Finding a target maximum zone-centre phonon frequency without LO shift among crystals of the CdI2 type

Among 9 crystals of the CdI2 type, we looked for one with a maximum zone-centre phonon frequency without LO shift of 256.13 cm⁻¹, within 10.00 cm⁻¹. The maximum zone-centre phonon frequency without LO shift was calculated with r2SCAN in the unnamed plane-wave code, candidate by candidate.

Earlier calculations gave the mean nearest-neighbour distance of each candidate. The table lists them.

```
candidate  mean nearest-neighbour distance (Å)
Ta2Nb                                    2.837
BaSn2                                    3.140
Cu2Rh                                    2.542
Nb2C                                     2.197
BaGe2                                    2.849
BaPb2                                    3.249
BaSi2                                    2.733
Cu2Ir                                    2.549
In2Cu                                    2.706
```

The choice followed earlier results for crystals of the CdI2 type. In these, the maximum zone-centre phonon frequency without LO shift was mostly lower where the mean nearest-neighbour distance was larger.

The search began with In2Cu, which gave 174.17 cm⁻¹. Below the target. A crystal with a smaller mean nearest-neighbour distance was needed. We took Cu2Rh (2.542 Å), which gave 248.35 cm⁻¹. That result lay within the tolerance. This was the crystal looked for, found after two runs.